Which of the crystals of space group I4/mmm has the desired volume per atom?

The aim was to find, among 9 crystals of space group I4/mmm, a crystal whose volume per atom is 20.3 Å³ to within 0.8 Å³. Each candidate was calculated separately using PBE in VASP 6.6.1. For guidance, the table gives the known mean atomic mass of every candidate.

\begin{tabular}{lr}
\hline
candidate & mean atomic mass (u) \\
\hline
Si2Bi2O & 98 \\
ZrHf2Ti2N5 & 61 \\
SmCr4Cd8 & 97 \\
LuFe2B2 & 62 \\
SrMg2Sn2S5 & 53 \\
Ba2ZrTe4 & 125 \\
BaTiSb2 & 107 \\
Ba4ZrHfSn2O12 & 62 \\
Mn2CoNi12Pt & 67 \\
\hline
\end{tabular}

Earlier results for crystals of space group I4/mmm show that those with a higher mean atomic mass mostly also have a larger volume per atom, and this is used to guide the choice of candidates.

Starting with Si2Bi2O, the result is 30.7 Å³. The value is too high. Moving to a lower mean atomic mass, the next candidate was Mn2CoNi12Pt, with 67 u, and it gave 11.5 Å³. Too low, so SmCr4Cd8 was next, as its mean atomic mass of 97 u is higher. The result was 20.7 Å³. With this result, the crystal sought has been found, after three runs.